Sought is a crystal among 13 crystals that contain sodium whose band gap is 4.83 eV (within 0.20 eV). Candidates are calculated one after the other with HSE06@PBE, using GPAW 26.7.0. The calculations were done on structures that had previously been relaxed with r2SCAN.

Known values of mean atomic mass for all candidates are given in the following table.

```
candidate      structure  mean atomic mass (u)
NaHO              P2_1/m                    13
Na3LiZn2S4          Imm2                    33
Na3SiH7           P4/mbm                     9
Na2AgSbBr6         Fm-3m                    76
NaNbO3            P4/mbm                    33
NaMgSb            P4/nmm                    56
Na2Se       antifluorite                    42
Na2Be2O3          P2_1/c                    16
NaN3                R-3m                    16
NaLiNb2Se6          Amm2                    69
NaAuTe4             P2/c                   122
CsNaSe      half-Heusler                    78
NaClO4             F-43m                    20
```

Earlier results for crystals that contain sodium show that those with a higher mean atomic mass mostly have a smaller band gap. This was used to guide the choice of candidates. For Na2Se, the first candidate, a band gap of 2.96 eV is calculated. With the result below the target, NaHO is calculated next, as its mean atomic mass of 13 u is lower. This yields 4.83 eV. NaHO meets the target with 4.83 eV, after two runs.